For Ge3Sn (P-4m2), the strain along [110] under uniaxial stress is sought that yields a density of 5.452 g/cm³, with a tolerance of 0.004 g/cm³. Answers are obtained from PET-OMAD-S calculations carried out with UPET. In the present work, only the settings -2.4, -1.2, 0, +1.2 and +2.4 % were accessible to calculation.

The first run, at +2.4 %, gives 5.407 g/cm³.

The value obtained so far is too low. Since stretching a crystal usually lowers its density, the next run used 0 %, which gave 5.452 g/cm³. The result agrees with the target of 5.452 g/cm³ within the tolerance, which concludes the search.